Here is how I found the strain along [0001] under uniaxial stress at which Cd3Se2S (P3m1) has a volume per atom of 27.594 Å³, to within 0.020 Å³. All runs were done with SevenNet-l3i5+D3(BJ) in SevenNet 0.13.0. Bear in mind that the calculations can be set up at 0, +1.2, +2.4 and +3.6 % and at no other settings.

To begin with I tried +1.2 %, which gave 27.691 Å³. The value so far was too high, and since stretching a crystal usually gives it more volume, the next setting had to lie on the side that corrects this. I chose 0 %, which gave 27.587 Å³. Since this lies within the tolerance, the search was complete after two runs.